Out of 8 crystals of four elements, we want the one with a minimum direct gap of 2.78 eV, give or take 0.07 eV. Each candidate gets its own rVV10 run in the unnamed code.

First, the volume per atom of each candidate. These come from earlier calculations.

| candidate | structure | volume per atom (Å³) |
|---|---|---|
| H2C11OF4 | P-1 | 10.51 |
| Zr2Sn2SeS7 | P3m1 | 23.78 |
| SrPbPBr | Pmm2 | 41.16 |
| Hf2Sn2SeS7 | P3m1 | 23.63 |
| SrPbPCl | Pmm2 | 38.81 |
| Fe2As2Br3N3 | P1 | 22.16 |
| H2C4SN | P2_1/c | 11.49 |
| SiH9C3Cl | P2_1/m | 10.65 |

Here is a useful trend. Among crystals of four elements, when the volume per atom is larger, the minimum direct gap is mostly smaller. Earlier results show this. We follow it. For SrPbPCl, the minimum direct gap is 1.04 eV. That's our starting point. The value is too low, so we move to a smaller volume per atom. We take Zr2Sn2SeS7 (23.78 Å³) and get 1.07 eV. That's below the target. We go for a smaller volume per atom: H2C4SN, with 11.49 Å³. Result: 2.80 eV. That matches 2.78 eV. This is the one. It took three runs.